This section describes a search among 11 crystals of space group I-4m2 for a density of 4.1 g/cm³ (tolerance 0.1 g/cm³). Candidates were calculated sequentially with PBE in VASP 6.6.1.

The following table gives the known mean atomic mass for every candidate.

```
candidate  mean atomic mass (u)
In2CuSbS2                  79.8
In2CuPS2                   64.7
KAlF4                      23.7
NaFeNiAs2                  57.5
KNaPdH4                    24.6
In2CuAsS2                  72.0
Zn5Te2S3                   67.8
ZnCd2Te3                  112.2
Si3SnC2                    37.8
SnSb2Te4                  124.7
Ga5As2P3                   59.1
```

The choice of the next candidate draws on earlier results for crystals of space group I-4m2, in which a higher mean atomic mass was mostly accompanied by a higher density.

For Zn5Te2S3, taken first, the result is 4.8 g/cm³.

As the result exceeds the target, we turned to NaFeNiAs2, whose mean atomic mass is lower (57.5 u). The calculated value is 5.4 g/cm³.

For NaFeNiAs2, the value departs from the target instead of approaching it. The mean atomic mass alone therefore does not account for the trend. Being above the target, this result points to a lower mean atomic mass. KNaPdH4, with 24.6 u, was therefore calculated next and gives 2.5 g/cm³.

A straight line through the last two results puts the target at a mean atomic mass of about 42.8 u. Of the remaining candidates, Si3SnC2 comes closest (37.8 u), and it gives 4.0 g/cm³.

This is the crystal sought, identified after four runs.